## Debye temperature among crystals of space group Pm

Among 12 crystals of space group Pm, one with a Debye temperature of 848.7 K, within 10.0 K, was sought. Candidates were calculated one after another with PET-OMAD-S, using UPET.

Values of mean nearest-neighbour distance from earlier calculations were available for all candidates and are given below.

```
candidate	mean nearest-neighbour distance (Å)
ZrSi7C8	1.899
Mo4SiGe7	2.564
Cd3HgTe3S	2.669
Al8As7P	2.435
HfTi2MoSi8	2.502
ZnCd3Se4	2.539
Mg3Cd5Hg2Se8S2	2.567
Hf6CN3	2.245
Cd3Pt3Sn2	2.714
HfTi2WSi4	2.496
ZrHfTi2Si2Ge2	2.560
RbLaAl2As2	2.764
```

The choice of candidates followed earlier results for crystals of space group Pm, in which a larger mean nearest-neighbour distance mostly came with a lower Debye temperature.

For the first candidate, Mg3Cd5Hg2Se8S2, the result was 179.8 K. A candidate with a smaller mean nearest-neighbour distance was needed because the result was too low. ZrSi7C8, with 1.899 Å, gave 847.3 K. As this crystal met the target of 848.7 K, it was taken as the result of the search.